For VO2 (Pnma), we look for the biaxial strain in the (010) plane that gives a mean nearest-neighbour distance of 1.829 Å (within 0.001 Å). Calculations with r2SCAN in the unnamed code will tell us. We can only run the calculation at a fixed set of settings. These are -2.4, -1.6, -0.8 and 0 %.

We begin with a run at 0 %. It returns 1.845 Å. So far the value is too high. Since stretching a crystal usually moves its atoms apart, the search moves to -1.6 %. That run gives 1.835 Å. A linear estimate gives about -2.56 %. We pick -2.4 %, the closest available setting. The run gives 1.830 Å. That meets the tolerance. No further runs are needed.